### Screening magnesium-doped crystals for a target maximum gap near the Fermi level

The task is to find, among 9 magnesium-doped crystals, a crystal whose maximum gap near the Fermi level is 0.8 eV within 0.1 eV. Each candidate is computed in turn with PBE in VASP. The distance to the site's neighbours of each candidate is known from earlier calculations and is listed in the table below.

```
candidate       crystal structure                      defect  mean distance to neighbours (Å)
Al3InAs4                    P-43m  Mg-doped, cell of 32 atoms                            2.603
Al3As2P                        Cm  Mg-doped, cell of 36 atoms                            2.553
Na2BiSbO6                      R3  Mg-doped, cell of 40 atoms                            2.318
Ag3SbS3                       R3c  Mg-doped, cell of 28 atoms                            2.377
ScAlSb2                       R3m  Mg-doped, cell of 28 atoms                            2.850
CuAg3Cl4                    P-43m  Mg-doped, cell of 32 atoms                            2.388
AlAs                  zinc blende  Mg-doped, cell of 32 atoms                            2.587
Ag3BrCl2                     Immm  Mg-doped, cell of 30 atoms                            2.627
Ba3Na2SrLi2H12              P-4m2  Mg-doped, cell of 40 atoms                            1.934
```

Since earlier results for magnesium-doped crystals show that a larger distance to the site's neighbours mostly comes with a smaller maximum gap near the Fermi level, the distance to the site's neighbours serves as a guide. The first candidate is Mg-doped Ag3SbS3, whose maximum gap near the Fermi level comes out as 1.1 eV. To bring the value down, Mg-doped Al3As2P is calculated (distance to the site's neighbours 2.553 Å, larger): 1.5 eV. For Mg-doped Al3As2P, the outcome runs against the tendency, so distance to the site's neighbours does not account for everything. The search goes on. To bring the result down, the search picks a crystal with a larger distance to the site's neighbours: Mg-doped ScAlSb2 (2.850 Å). It gives 0.8 eV. Here we have found the crystal in question, and no further run is needed.